Among 10 crystals of space group P4_2/mnm, a crystal with a band gap of 1.0 eV, to within 0.2 eV, was sought. Candidates were calculated one after another with HISS, using the unnamed code. The crystal structures had been relaxed beforehand with r2SCAN.

The following table gives the mean atomic mass of each candidate, which was known before the search began.

| candidate | mean atomic mass (u) |
|---|---|
| Ga3Os | 100 |
| BeO | 13 |
| MgTe | 76 |
| MgO | 20 |
| AlP | 29 |
| Ga3Fe | 66 |
| V8N | 47 |
| Ga3Ru | 78 |
| MgS | 28 |
| MgSe | 52 |

In earlier results for crystals of space group P4_2/mnm, crystals whose mean atomic mass was higher mostly had a smaller band gap. Candidates were chosen with this in mind. The search began with MgO, which gave a band gap of 6.1 eV. To lower the result, a candidate with a higher mean atomic mass was selected, namely Ga3Fe (66 u). It gave 1.1 eV. This result identified the crystal that had been sought, after two runs.